Looking for an effective hole mass of 1.2 mₑ within 0.1 mₑ among 15 crystals that contain aluminium, calculating one candidate at a time with PBEsol in VASP. Earlier calculations give the band gap for all candidates, collected in this table.

| candidate | band gap (eV) |
|---|---|
| AlInAs2 (F-43m) | 0.595 |
| Y2ScAlInN5 (Imm2) | 0.761 |
| Al5GaN6 (Amm2) | 2.780 |
| NbAlPb2O6 (P4/mmm) | 0.810 |
| AlGa3InAs3P2 (Cm) | 0.883 |
| LaSc2Al2Bi3O12 (P-4) | 1.889 |
| AlGaCu2Te2Se2 (C2) | 0.413 |
| AlGa7P8 (P3m1) | 1.321 |
| Al2In3N5 (I-4m2) | 0.491 |
| LaLuAl2O6 (Fm-3m) | 3.185 |
| YScAl2N4 (P4/mmm) | 0.366 |
| CaZrAl2O6 (Imm2) | 3.611 |
| Sc4AlGa2InN8 (P2/m) | 0.757 |
| Y3Al3Ga2N8 (Pm) | 1.318 |
| AlGa2N3 (Imm2) | 2.438 |

For crystals that contain aluminium, past results show band gap and effective hole mass mostly rising together: a larger band gap, a larger effective hole mass. That steers the search.

1. First candidate: AlInAs2, with an effective hole mass of 0.1 mₑ.
2. Below target. Next is LaLuAl2O6, with a larger band gap (3.185 eV). Result: 0.8 mₑ.
3. That falls short. Trying a larger band gap with CaZrAl2O6 (3.611 eV) gives 1.2 mₑ.

That matches 1.2 mₑ within the tolerance, so this is our crystal.